Finding the pressure that gives MnFePdPt (Pmmm) a chosen lattice parameter c

We want to find the pressure at which the lattice parameter c of MnFePdPt (Pmmm) comes to 3.89 Å, to within 0.01 Å, and use SevenNet-0 calculations in SevenNet 0.13.0 for this purpose. Runs exist for 0, 2.5, 5 and 10 GPa and for no other settings, so the question has to be answered on this grid.

Our first run is at 5 GPa. It gives 3.80 Å. As pressure usually shortens the lattice parameters, and the present value is too low, the search moves towards 2.5 GPa. With this setting we obtain 3.83 Å. Drawing a straight line through the last two results, we expect the target near -2.5 GPa. We run the closest available setting, 0 GPa, and obtain 3.89 Å. With this value inside the tolerance, the search is complete after three runs.